To find which of 8 films with (11-20) faces that contain arsenic came to an ionisation energy of 4.97 eV, within 0.01 eV, candidates were calculated singly in CP2K 2026.2 with PBE+D3(BJ). The crystal structures had been relaxed with PBEsol before these calculations.

The band gap of each candidate, known from earlier calculations, was as follows.

```
candidate,crystal structure,film,band gap (eV)
Mg2AsI(11-20),R3m,6.6 Å,1.47
Ga2InAs2P(11-20),P3m1,6.1 Å,0.39
LaZnAgAs2(11-20),P3m1,6.4 Å,0.36
Al2In3Sb4As(11-20),R3m,8.9 Å,0.83
GaIn2As3(11-20),P3m1,6.3 Å,0.37
Ga4InSbAs4(11-20),R3m,4.1 Å,1.44
GaAs(11-20),wurtzite,12.0 Å,1.18
Al2Ga2SbAs3(11-20),R3m,10.2 Å,0.52
```

The search was guided by a trend seen earlier for films with (11-20) faces that contain arsenic: where the band gap was larger, the ionisation energy was mostly higher as well.

The calculation for Mg2AsI(11-20), the starting candidate, gave 5.01 eV. A candidate with a smaller band gap was needed because the result was too high. GaAs(11-20), with 1.18 eV, gave 4.86 eV. The straight line through the last two points reached the target at a band gap near 1.39 eV. The next candidate was therefore Ga4InSbAs4(11-20), whose band gap is 1.44 eV. It gave 4.96 eV. This crystal matched the target of 4.97 eV, and the search was ended after three runs.